**A search by maximum zone-centre phonon frequency without LO shift among crystals with the cubic perovskite structure**

The task is to find, among 15 crystals with the cubic perovskite structure, one with a maximum zone-centre phonon frequency without LO shift of 596.80 cm⁻¹, within 20.00 cm⁻¹. Candidates are calculated one by one with PET-OMat-S in UPET.

Each candidate has a known bulk modulus from earlier work. The values are these:

| candidate | bulk modulus (GPa) |
|---|---|
| CsBaI3 | 10.83 |
| KCaF3 | 48.16 |
| SrCuH3 | 65.84 |
| KGeI3 | 21.31 |
| CsSnBr3 | 19.19 |
| SnPbO3 | 144.15 |
| LaAlO3 | 192.48 |
| TiVO3 | 186.15 |
| PbTiO3 | 169.92 |
| YCoS3 | 90.04 |
| PbZrO3 | 155.23 |
| BaZrO3 | 147.88 |
| YTiO3 | 179.17 |
| SrHfO3 | 162.14 |
| NbPbO3 | 175.90 |

Earlier data on crystals with the cubic perovskite structure help here. Those with a higher bulk modulus tend to have a higher maximum zone-centre phonon frequency without LO shift. So the bulk modulus points to the next candidate.

1. Start with SrHfO3. Result: 563.71 cm⁻¹.
2. The value falls short. The choice moves to a higher bulk modulus: PbTiO3, at 169.92 GPa. It gives 461.94 cm⁻¹.
3. For PbTiO3 the value went the wrong way. The rule of thumb failed here. The bulk modulus is not the only factor. The search continues. Since the result is too low, the next candidate has a higher bulk modulus. This is LaAlO3, with 192.48 GPa. Its result: 645.32 cm⁻¹.
4. Draw a straight line through the last two results. The target falls at a bulk modulus of roughly 186.51 GPa. Next: TiVO3, with 186.15 GPa. It gives 583.99 cm⁻¹.

The result is within the tolerance. The search ends with this crystal.